**Among films with (10-10) faces: a crystal with a specified maximum atomic spin moment**

Target: a maximum atomic spin moment of 1.840 μB, within 0.060 μB, among 9 films with (10-10) faces. Each candidate is calculated in turn using PBEsol in VASP. For each candidate, the mean nearest-neighbour distance from earlier calculations is as follows.

```
candidate       crystal structure                     film  mean nearest-neighbour distance (Å)
Mg4CuO5(10-10)                  –  14 Å, Cu at the surface                                 1.93
MnPdGe(10-10)               P-62m                    4.1 Å                                 2.55
FePd(10-10)             NiAs type                    9.3 Å                                 2.54
CoRh(10-10)             NiAs type                    9.0 Å                                 2.51
VCrSe2(10-10)               P-3m1                    6.3 Å                                 2.45
CoNi(10-10)                  R-3m                    4.9 Å                                 2.37
CrFeSb2(10-10)              P-3m1                    3.4 Å                                 2.57
CoCu(10-10)                 P-3m1                    6.4 Å                                 2.41
MnCoS2(10-10)               P-3m1                    5.7 Å                                 2.22
```

Among films with (10-10) faces, a larger mean nearest-neighbour distance has mostly gone with a larger maximum atomic spin moment in earlier results. The choice follows this.

The first candidate is VCrSe2(10-10), with a maximum atomic spin moment of 3.173 μB.

As the value is above the target, CoNi(10-10) is chosen next for its smaller mean nearest-neighbour distance of 2.37 Å. It yields 1.862 μB.

That matches the target of 1.840 μB within the tolerance, so this is the crystal looked for, found after two runs.